# Among crystals that contain selenium, a crystal with the wanted Debye temperature

This section searches 14 crystals that contain selenium for one whose Debye temperature is 148 K, within 7 K. Each candidate is calculated in turn with PET-OMat-S in UPET 0.3.1.

The table below gives the known mean atomic mass of each candidate.

\begin{tabular}{lrr}
\hline
candidate & structure & mean atomic mass (u) \\
\hline
ZnCuAgSnSe4 & C2 & 83.9 \\
Zn3Cd3TeSe3S2 & P31m & 80.2 \\
CuAg3P4Se4 & Pm & 68.9 \\
CuPSe & Pnma & 57.8 \\
ZnSnSe2 & R-3m & 85.5 \\
MgMnTeSe & Pmm2 & 71.5 \\
Mg2Cd4Se3S3 & P3m1 & 69.3 \\
Li4SiGeSe6 & Cm & 50.2 \\
Cs5KZnSe4 & Cc & 98.6 \\
HgSe & P3\_221 & 139.8 \\
Ir3Te5Se & Cm & 143.7 \\
MgZn2Se2S & P-3m1 & 57.5 \\
MgZnCd2Se4 & I-4 & 78.8 \\
InAgSeS & Cc & 83.4 \\
\hline
\end{tabular}

Since earlier results for crystals that contain selenium show that those with a higher mean atomic mass mostly have a lower Debye temperature, the mean atomic mass of each candidate offered a guide to where its Debye temperature would lie.

1. For the first candidate, HgSe, the calculated Debye temperature is 110 K.
2. With the value too low, a candidate with a lower mean atomic mass follows. Cs5KZnSe4, whose mean atomic mass is 98.6 u, gives 130 K.
3. A straight line through the last two results puts the target at a mean atomic mass of about 61.5 u. Of the candidates left, CuPSe comes nearest (57.8 u), and it gives 293 K.
4. The last two results, joined by a straight line, point to a mean atomic mass of about 94.1 u. Running ZnSnSe2 (85.5 u), the nearest remaining, gives 191 K.

Taken together, the results so far and the rule that guided the search place the mean atomic mass of the wanted crystal between 85.5 u and 98.6 u. None of the candidates still untried falls within that interval, so the search ends here after four runs. The closest result was that of Cs5KZnSe4, at 130 K.